## Search over strain along [0001] under uniaxial stress for a chosen mean nearest-neighbour distance of Mn3Ga2Co6Sn (P-3m1)

For Mn3Ga2Co6Sn (P-3m1), the strain along [0001] under uniaxial stress is varied until the mean nearest-neighbour distance reaches 2.43 Å within 0.01 Å. All runs use CHGNet 0.3.0 in the chgnet package. Runs are available only at the following settings: -3.6, -2.4, -1.2 and 0 %.

A first calculation at 0 % gives 2.45 Å. The current value is too high. Since stretching a crystal usually moves its atoms apart, the next run uses −1.2 %, which gives 2.43 Å. This value is close enough to the target, and the search stops here.